At which pressure does the lattice parameter a of ZnO (wurtzite) reach 3.165 Å, within 0.004 Å? Runs with r2SCAN in VASP answer this. Runs are restricted to 0, 4, 8 and 12 GPa, and the search is confined to these settings.

The search begins at 4 GPa, with a result of 3.215 Å. It is known that pressure usually shortens the lattice parameters. Because the current value is too high, the next run used 8 GPa and obtained 3.190 Å.

Drawing a straight line through the last two results puts the target near 12.0 GPa. The run at 12 GPa, the nearest setting, gives 3.168 Å. Since the result is within the tolerance, the search ends.